**Search over pressure for a chosen density of ScGa2InO6 (R3)**

The question is which pressure brings the density of ScGa2InO6 (R3) to 5.953 g/cm³, within 0.020 g/cm³. Each run uses MACE-MPA-0 in MACE. Only the settings 0, 3, 6 and 12 GPa are available for runs.

The search starts at 0 GPa and gets 5.856 g/cm³. So far the result is too low, and pressure raises the density. The search therefore moves to 3 GPa: 5.964 g/cm³. That meets the target of 5.953 g/cm³ within tolerance. The search stops here, after two runs.